**Formation energy across crystals that contain scandium: searching for a target value**

The question is which of 14 crystals that contain scandium has a formation energy of −2.8788 eV/atom, within 0.1000 eV/atom. The formation energy is calculated with PBEsol in Quantum ESPRESSO, one candidate at a time. From earlier calculations we already know the mean nearest-neighbour distance of each candidate:

```
candidate,mean nearest-neighbour distance (Å)
YScIn4N6 (Cm),2.1301
ScAsO4 (Cmmm),1.8857
Na2ScAgF6 (Fm-3m),2.2393
Sc2AlGa3P6 (P31m),2.3890
ScVAl2Sb2 (F222),2.7640
Y3ScB8 (P6/mmm),2.1129
Sc2SnO5 (Cmcm),2.0274
Sc3AlO (Pm-3m),2.3476
ScV2GaO8 (P-1),1.8042
ScMnO3 (P6_3/mmc),1.9494
ScInCu2 (Heusler),2.7315
Sc3AlInN5 (Cm),2.1597
La2ScTiO6 (P4/mmm),2.1317
Ca2ScBiO6 (P4/mmm),2.1593
```

Among crystals that contain scandium, a larger mean nearest-neighbour distance has mostly gone together with a higher formation energy in earlier results, and we can use that to pick candidates. The first candidate is Ca2ScBiO6, and its formation energy comes out at −2.2822 eV/atom. Too high. A smaller mean nearest-neighbour distance should help, so Sc2SnO5 is next, with a mean nearest-neighbour distance of 2.0274 Å, and it gives −2.8907 eV/atom. So this crystal is the one, found after two runs.